The aim is to find the biaxial strain in the (0001) plane at which GaInP2 (P3m1) reaches a mean nearest-neighbour distance of 2.4145 Å, to within 0.0010 Å. We use PBEsol calculations, run in ABINIT. Calculations are only available at the following settings: -1.5, -0.75, 0, +0.75 and +1.5 %.

We start at 0 %, which gives 2.4073 Å.

The value so far is too low. Since stretching a crystal usually moves its atoms apart, the next setting to try is +1.5 %, which gave 2.4212 Å.

Following a straight line through the last two runs, the target falls at about +0.78 %. So the next run is at +0.75 %, the nearest available setting, giving 2.4142 Å.

This meets the target of 2.4145 Å within the tolerance, so no further runs are needed.